The search described here concerns the biaxial strain in the (0001) plane at which the band gap of ZnS (P6_3mc) attains 2.353 eV, allowing a deviation of 0.005 eV. It relies on calculations with LDA, run in SIESTA. Structural relaxation preceded these calculations and was performed with PBEsol. Only the settings -1.6, -0.8, 0, +0.8 and +1.6 % are accessible to calculation.

An initial calculation at +1.6 % yields 2.143 eV.

A result below the target at the outermost setting leaves only one direction open for the search. The calculation proceeds to 0 %, which gives 2.328 eV.

The direction of the last step was correct, but its size was insufficient, so a run at −0.8 %, beyond the previous setting, follows. It gives 2.355 eV.

The result is therefore close enough to the target of 2.353 eV, and the search ends after three runs.